The question here is which strain along [111] under uniaxial stress gives GaCo (CsCl type) a volume per atom of 12.059 Å³, within 0.010 Å³. We calculate the volume per atom with PBE, using VASP. The calculations are possible at -1.6, -0.8, 0, +0.8 and +1.6 % and at no other setting.

We begin with a run at 0 %, which gives 11.962 Å³. So far the result is too low. We know that stretching a crystal usually gives it more volume. This points to +0.8 %, which yields 12.009 Å³.

A straight line through the last two runs reaches the target at about +1.65 %. The nearest available setting is +1.6 %, which gives 12.056 Å³. The result falls within the tolerance, so no further run is needed.

Here are all the runs described above, listed from first to last:

| strain (%) | volume per atom (Å³) |
|---|---|
| 0 | 11.962 |
| 0.8 | 12.009 |
| 1.6 | 12.056 |